We search 11 crystals of space group P-6m2 for a formation energy of −2.509 eV/atom, within 0.060 eV/atom, and calculate the formation energy for one candidate at a time with PBEsol in Quantum ESPRESSO.

Earlier calculations supply the mean nearest-neighbour distance for all candidates, and I list them here.

| candidate | mean nearest-neighbour distance (Å) |
|---|---|
| TaNbCN | 2.21 |
| TiNbAlC | 2.30 |
| Ag2AuBi | 2.87 |
| CoCu3 | 2.48 |
| WMo3N4 | 2.14 |
| TaVN2 | 2.11 |
| TaCrN2 | 2.10 |
| RbSrCO3F | 1.84 |
| ScV2BrN2 | 2.09 |
| MgNi4Si2Pb | 2.41 |
| InCuO2 | 2.15 |

Earlier results show a trend for crystals of space group P-6m2. When their mean nearest-neighbour distance is larger, their formation energy is mostly higher as well, so I let this guide the choice. The search opens with TaNbCN, which gives −0.823 eV/atom. This is above the target, so we pick a crystal with a smaller mean nearest-neighbour distance next: RbSrCO3F, with a mean nearest-neighbour distance of 1.84 Å. It gives −2.496 eV/atom. This matches −2.509 eV/atom within the tolerance, so the search ends here after two runs.